Out of 12 crystals that contain vanadium, which one has a formation energy of −0.183 eV/atom, to within 0.030 eV/atom? I calculated the candidates one by one with PBE in VASP.

For each candidate, the known mean atomic mass is given in the following table.

\begin{tabular}{lrr}
\hline
candidate & structure & mean atomic mass (u) \\
\hline
Sr8V3Rh2 & P-4m2 & 82 \\
Hf3V4Fe3Si6 & P-62m & 67 \\
VCrW2N4 & Pmm2 & 66 \\
TiVCo2Si2 & P2\_1/m & 45 \\
ScNb2VB4 & P1 & 41 \\
V4OsSb2 & I4/mcm & 91 \\
V2Fe21B6 & Fm-3m & 46 \\
SmV4P2 & P4\_2/mnm & 59 \\
V3CrNi10Pt2 & Pmm2 & 74 \\
Ti3VWC5 & R3m & 44 \\
V2Mn & CdI2 type & 52 \\
VWS4 & Cmmm & 61 \\
\hline
\end{tabular}

To choose the next candidate, it helps that for crystals that contain vanadium a higher mean atomic mass has mostly gone with a higher formation energy in earlier results. For the first calculation I took V2Fe21B6. The result is −0.248 eV/atom. Since the result is too low, I moved to a crystal with a higher mean atomic mass, namely V2Mn (52 u), which gives −0.174 eV/atom. This crystal matches the target within tolerance, which ends the search.